We next determine the pressure that gives MgTe (wurtzite) a lattice parameter a of 4.51 Å, within 0.01 Å, through a series of rSCAN calculations in VASP. Runs are available at 0, 1, 2, 3 and 4 GPa and at no other settings.

Beginning at 3 GPa, we find 4.47 Å. The value so far is too low. Since pressure usually shortens the lattice parameters, the next run moved to 1 GPa, which gave 4.54 Å.

From a straight line through the last pair of results, the target should be reached near 1.9 GPa. The nearest setting available to us is 2 GPa, and it yields 4.50 Å. At 2 GPa we obtain 4.50 Å, close enough to 4.51 Å, and the search ends after three runs.